The question is at which biaxial strain in the (001) plane the strain normal to the plane of V3WO8 (Cmmm) reaches 2.12 %, within 0.20 %. Calculations with PBEsol in VASP 6.6.1 are used to answer it. The accessible settings are limited to -2, -1, +1 and +2 %.

The search begins at +1 %, which yields −0.90 %. Because a crystal that is stretched in a plane usually gets thinner across it, the search can respond to a value that is too low in a definite way. It continues with −2 %. That run gives 2.14 %. The target of 2.12 % is thus met within the tolerance. The search ends after two runs. Between the runs, the value would equal 2.12 % at roughly −1.98 %.